At which pressure does the density of AlRh (CsCl type) attain 8.39 g/cm³, within a tolerance of 0.02 g/cm³? This question is addressed by LDA calculations in Quantum ESPRESSO 7.5. The available runs are restricted to settings of 0, 2.5, 5, 7.5 and 10 GPa.

The first run, at 7.5 GPa, gives 8.66 g/cm³. The current value is too high. As pressure raises the density, the appropriate next setting is 2.5 GPa, for which the calculation returned 8.49 g/cm³. The straight line through the preceding two runs meets the target at roughly -0.4 GPa. At the nearest available setting, 0 GPa, the result is 8.40 g/cm³. The value thus meets the target of 8.39 g/cm³ within the stated tolerance, and the search ends here after three runs.